# Screening crystals of 5 elements by mean nearest-neighbour distance

Our target is a mean nearest-neighbour distance of 2.155 Å, with a tolerance of 0.020 Å, somewhere among 8 crystals of 5 elements. We calculate the candidates one by one with SevenNet-l3i5 in SevenNet.

The table below lists the mean atomic mass of each candidate, which is already known.

| candidate | structure | mean atomic mass (u) |
|---|---|---|
| BaCSNCl | P2_1/m | 46.2 |
| Ba2SrHf4PbO12 | I4/mmm | 73.8 |
| LaScFeBiO6 | R3 | 54.5 |
| SrCaWMoO8 | I-4 | 44.6 |
| K4TaBiSb2O12 | I4/mmm | 49.1 |
| Li4Ti2SiGeO10 | P-4m2 | 21.3 |
| ZnCu2GeTe2Se2 | P1 | 84.8 |
| Li2TaNbGe2O10 | P2_1/m | 37.1 |

Earlier results for crystals of 5 elements show that those with a higher mean atomic mass mostly have a larger mean nearest-neighbour distance. This guides which candidate to try next.

For the first candidate, Li4Ti2SiGeO10, the calculation gives 1.793 Å.

The result is below the target. We move to a crystal with a higher mean atomic mass, LaScFeBiO6 at 54.5 u, and obtain 2.116 Å.

That is too low, so the next candidate has a higher mean atomic mass: Ba2SrHf4PbO12, with 73.8 u. It gives 2.253 Å.

For a target of 2.155 Å, the results so far and the search rule place the required mean atomic mass between 54.5 u and 73.8 u. None of the candidates not yet tried has a mean atomic mass in that window, so the search ends without a match after three runs. The best result was 2.116 Å, found for LaScFeBiO6.